Target: a band gap of 4.572 eV, within 0.200 eV, from a pool of 11 crystals of three elements. Each run covers one candidate, using DD-RSH-CAM in VASP. The structures had been relaxed beforehand with HSE06. The candidates and their known mean atomic masses are as follows.

```json
[
  {"candidate": "Mg2Cd3S5", "structure": "I-4m2", "mean atomic mass (u)": 54.61},
  {"candidate": "Al5Sb3Te3", "structure": "Pmm2", "mean atomic mass (u)": 80.27},
  {"candidate": "BaSnO3", "structure": "cubic perovskite", "mean atomic mass (u)": 60.81},
  {"candidate": "NbAlO4", "structure": "C2/m", "mean atomic mass (u)": 30.65},
  {"candidate": "Li6NCl3", "structure": "P-3m1", "mean atomic mass (u)": 16.20},
  {"candidate": "SrWO4", "structure": "I4_1/a", "mean atomic mass (u)": 55.91},
  {"candidate": "Ag2MoO4", "structure": "spinel", "mean atomic mass (u)": 53.67},
  {"candidate": "CaSiO3", "structure": "cubic perovskite", "mean atomic mass (u)": 23.23},
  {"candidate": "Ca2SnO4", "structure": "I4/mmm", "mean atomic mass (u)": 37.55},
  {"candidate": "CaHfN2", "structure": "P4/nmm", "mean atomic mass (u)": 61.65},
  {"candidate": "LaAuSe2", "structure": "Pnnm", "mean atomic mass (u)": 123.46}
]
```

Among crystals of three elements, a higher mean atomic mass has mostly gone with a smaller band gap in earlier results, and the search uses this as a guide. We start with LaAuSe2, which gives 2.583 eV. With the result too low, we turn to Al5Sb3Te3, which has a lower mean atomic mass (80.27 u). Result: 1.444 eV. Contrary to the rule of thumb, Al5Sb3Te3 moved further from the target. Mean atomic mass alone does not decide the outcome, and we carry on. With the result too low, we turn to Ca2SnO4, which has a lower mean atomic mass (37.55 u). Result: 5.929 eV. A linear estimate based on the last two results gives a mean atomic mass of about 50.48 u. Of the remaining crystals, Ag2MoO4 is closest at 53.67 u, and its result is 4.716 eV. This crystal is the one sought, so the search ends after four runs.